**Dependence of the volume per atom of Ba2TlPCl2 (P-6m2) on the biaxial strain in the (0001) plane**

At what biaxial strain in the (0001) plane does the volume per atom of Ba2TlPCl2 (P-6m2) come to 33.657 Å³, within 0.100 Å³? To find out, calculations were run with PBEsol in VASP. Calculations are available only at the settings 0, +1.5, +3 and +4.5 %.

The search begins at 0 %, where the result is 33.267 Å³. At this stage the value was too low. It is known that stretching a crystal usually gives it more volume. The search therefore turned to +3 %, and the result was 34.582 Å³.

A linear estimate from the last two results places the target near +0.9 %. The closest setting that can be used is +1.5 %, and it yields 33.912 Å³. No available setting meets the tolerance. The settings 0 % and +1.5 % are neighbours, and the target of 33.657 Å³ lies between their results, but neither result is close enough. The closer of the two is +1.5 %, with 33.912 Å³. A straight line between the two results reaches the target at about +0.9 %.